**Setting the mean nearest-neighbour distance of WTe2 (single layer) by varying the share of Te replaced by S**

Which share of Te replaced by S gives WTe2 (single layer) a mean nearest-neighbour distance of 2.766 Å, allowing 0.020 Å? The answer comes from calculations with PBEsol, run in SIESTA. Runs can only be done at 0, 25, 62.5, 87.5 and 100 %. Nothing in between is available.

Starting at 100 %, the calculation returns 2.415 Å. Run 1 was at an end of the available range. The value was too low. The search continues on the one remaining side. Setting 87.5 % gives 2.441 Å. The value moved toward the target without reaching it. Going further, to 62.5 %, gives 2.501 Å. Not far enough yet, so the search moves on to 25 %, which gives 2.618 Å. Right direction, but too short a step. The run at 0 %, further on, yields 2.763 Å. That is close enough to the target of 2.766 Å, so the search stops here after five runs.